Question: what biaxial strain in the (001) plane gives LaClO (P4/nmm) a volume per atom of 19.398 Å³, within 0.040 Å³? The runs below use CHGNet 0.3.0+D3(BJ) as implemented in the chgnet package. The settings I can compute are limited to -3, -1.5, 0, +1.5 and +3 %.

The first run, at 0 %, gives 19.174 Å³. The value so far is too low. Since stretching a crystal usually gives it more volume, I moved to +1.5 %, which gives 19.373 Å³. This result lies within the tolerance of the target, and I stop after two runs.